The task is to find the pressure that gives BaCl2 (fluorite) a band gap of 5.91 eV within 0.03 eV. Each run is a PBEsol+D3 calculation in PySCF 2.15.1. These runs start from structures that had already been relaxed with PBEsol. Runs are restricted to the following settings: 0, 2, 4 and 6 GPa.

I started at 0 GPa, which gives 5.40 eV.

The opening run was at the limit of the settings and gave too low a value. All other settings are therefore on the same side, and 2 GPa came next. It returned 5.60 eV.

From the last two runs, a linear estimate lands at about 5.1 GPa. At 6 GPa, the closest setting available, the result is 5.91 eV.

That is within the tolerance, so the search stops here.